**Finding the biaxial strain in the (001) plane for a target in-plane stress in La2CoCuSb4 (P-4m2)**

At which biaxial strain in the (001) plane does the in-plane stress of La2CoCuSb4 (P-4m2) reach -1.7 GPa, within 0.2 GPa? We answer this with MACE-MPA-0 calculations in MACE. Runs are only possible at the settings -1.5, -0.75, +0.75 and +1.5 %.

We start at -0.75 % and obtain -0.9 GPa. So far the result is too high. It is known that more stretching needs more tensile stress, so -1.5 % is the next setting to try. It gives -1.8 GPa. This meets the target of -1.7 GPa within tolerance, and the search ends after two runs in total. The runs suggest, by interpolation, that exactly -1.7 GPa lies at about -1.417 %.